This entry records the search for the biaxial strain in the (001) plane at which the band gap of SnO2 (rutile) reaches 0.761 eV, within 0.010 eV. Each run is a PBEsol calculation performed in Quantum ESPRESSO. Calculations are available only at the following settings: 0, +1, +2 and +3 %.

The first run, at 0 %, gives 0.917 eV. At the extreme setting used first, the value was too high. This leaves only the settings on one side to be tried. The run at +1 % gives 0.833 eV. A linear estimate based on the last two results places the target near +1.9 %. The closest setting that can be used is +2 %, and it yields 0.757 eV. The deviation from the target is within the tolerance, and the search stops here.